For SiGe3 (P3m1), the strain along [1-100] under uniaxial stress is sought at which the uniaxial stress equals 1.817 GPa, within 0.300 GPa. Calculations with Tersoff, carried out in LAMMPS, provide the answer. It should be understood that results can be obtained solely at -2.4, -1.2, +1.2 and +2.4 %.

At -1.2 %, the starting point, the result is -1.747 GPa. The value obtained so far is too low. Since more stretching needs more tensile stress, the next run is made at +2.4 %, which gives 3.404 GPa. Drawing a straight line through the two most recent results, one expects the target at roughly +1.3 %. At +1.2 %, the nearest setting to this, the value is 1.721 GPa. This result agrees with the target of 1.817 GPa within the tolerance, and the search ends after three runs.

The table below records each run in the sequence in which it was performed.

\begin{tabular}{lr}
\hline
strain (\%) & uniaxial stress (GPa) \\
\hline
-1.2 & -1.747 \\
2.4 & 3.404 \\
1.2 & 1.721 \\
\hline
\end{tabular}